We have 10 crystals that contain copper, and we want the one whose density comes to 8.570 g/cm³, give or take 0.300 g/cm³. Each candidate gets its own PBE calculation in VASP 6.6.1.

We don't have to calculate the mean atomic mass. It is already known for all candidates:

| candidate | structure | mean atomic mass (u) |
|---|---|---|
| LiTa2CuO6 | R3 | 52.8 |
| AlCuAg | P3m1 | 66.1 |
| AlNiCu2 | F-43m | 53.2 |
| AlCuIr | C2/m | 94.2 |
| TiCoCuPt | P4mm | 91.4 |
| NaCuTe | P4/nmm | 71.4 |
| MgCuS2 | P-6m2 | 38.0 |
| Al5Cu3 | Pm | 40.7 |
| ZnCuO2 | P-6m2 | 40.2 |
| Cu3BiS3 | P2_12_12_1 | 70.8 |

For crystals that contain copper, earlier results suggest that a higher mean atomic mass mostly goes with a higher density. That tells us which candidate to try.

Our first choice is AlCuIr, and we get 11.537 g/cm³. The result exceeds the target. The next choice, NaCuTe, has a lower mean atomic mass of 71.4 u and gives 5.117 g/cm³. This is below the target. The next crystal is TiCoCuPt, whose mean atomic mass of 91.4 u is higher. It gives 11.271 g/cm³. After three runs, the picture is this. Based on our results and the rule behind the search, the wanted crystal should have a mean atomic mass between 71.4 u and 91.4 u. When we check the untried candidates, not one of them has a mean atomic mass in that interval. So we close the search without finding it. For reference, the closest value we saw was TiCoCuPt's, 11.271 g/cm³.